This brief looks among 16 crystals that contain phosphorus for one with a band gap of 1.423 eV, with a tolerance of 0.060 eV. Runs use PBE in Elk, one candidate at a time. All calculations start from structures relaxed with PBEsol. The mean atomic mass is already known for each candidate, as listed below.

| candidate | mean atomic mass (u) |
|---|---|
| TaNbAsP (Imm2) | 94.94 |
| Al3AsP2 (I-4m2) | 36.30 |
| Ga2AsP (P3m1) | 61.34 |
| Al2AsP (R3m) | 39.96 |
| NiWP2 (P-3m1) | 76.12 |
| Al2Ga3InP6 (P3m1) | 46.98 |
| In2SbP (R3m) | 95.59 |
| GaAlP2 (P3m1) | 39.66 |
| CaNi2P2 (I4/mmm) | 43.88 |
| In2PbP2 (Cmcm) | 99.76 |
| CaCd2P2 (P-3m1) | 65.37 |
| B2PN (P3m1) | 16.65 |
| BP (wurtzite) | 20.89 |
| In3AsP2 (I-4m2) | 80.22 |
| Ga4AsP3 (P-4m2) | 55.84 |
| InSbAsP (Pmm2) | 85.62 |

Guide for the choice: in earlier results for crystals that contain phosphorus, crystals with a higher mean atomic mass have mostly had a smaller band gap.

Starting with Ga2AsP, I obtain 0.901 eV. Too low. I pick GaAlP2, with a lower mean atomic mass of 39.66 u, and get 1.511 eV. A straight line through the last two results puts the target at a mean atomic mass of about 42.79 u. Of those left, CaNi2P2 comes nearest (43.88 u), and it gives 0.000 eV. Below the target, so the next candidate should have a lower mean atomic mass. Al2AsP, at 39.96 u, gives 1.379 eV. It matches the target of 1.423 eV, and I stop after four runs.